Question: which pressure brings the lattice parameter b of Ti3WSi4 (Pm) to 3.6568 Å, within 0.0020 Å? Method: PBE in SIESTA 5.4.2. Runs are available only at 0, 2.5, 5 and 7.5 GPa.

At 0 GPa, the first result is 3.6884 Å. The last result was too high. The choice of the next setting follows from the fact that pressure usually shortens the lattice parameters. That setting is 2.5 GPa. It yields 3.6727 Å. A linear estimate from the last two runs puts the target near 5.0 GPa. The run is made at 5 GPa, the closest available setting. The result is 3.6562 Å. This lies close enough to the target of 3.6568 Å. The search stops after three runs.